**Biaxial strain in the (001) plane as a handle on the strain normal to the plane of Al2Cu (antifluorite)**

The question here is which biaxial strain in the (001) plane brings the strain normal to the plane of Al2Cu (antifluorite) to 1.47 %, with a tolerance of 0.30 %. The runs were done with PET-OMat-S in UPET. Only the settings -3, -1.5, +1.5 and +3 % are available for runs.

Starting at +1.5 %, we get −1.43 %. The current result is too low. We know that a crystal that is stretched in a plane usually gets thinner across it, so we move to −3 %, and the value there is 3.22 %. A straight line through the last two runs reaches the target at about −1.3 %. The nearest available setting is −1.5 %, which gives 1.59 %. This meets the target of 1.47 % within the tolerance, so no further runs are needed. In total the search took three runs.